Calculations with PBEsol in VASP 6.6.1 are used to determine the biaxial strain in the (001) plane at which ZrTiPb2O6 (P4mm) has a mean nearest-neighbour distance of 2.0759 Å, within 0.0020 Å. Runs can be carried out at -1.2, 0, +1.2 and +2.4 %, and at no other settings.

Starting at 0 %, the calculation returns 2.0664 Å. It is known that stretching a crystal usually moves its atoms apart. With the current value too low, the search therefore continues at +2.4 %, where the result is 2.0868 Å. A linear estimate based on the last two results gives about +1.1 %. At +1.2 %, the nearest available setting, the value is 2.0762 Å. This lies within the tolerance, and the search ends.

The runs described above are listed below in the order in which they were carried out.

```
strain (%)  mean nearest-neighbour distance (Å)
0                                        2.0664
2.4                                      2.0868
1.2                                      2.0762
```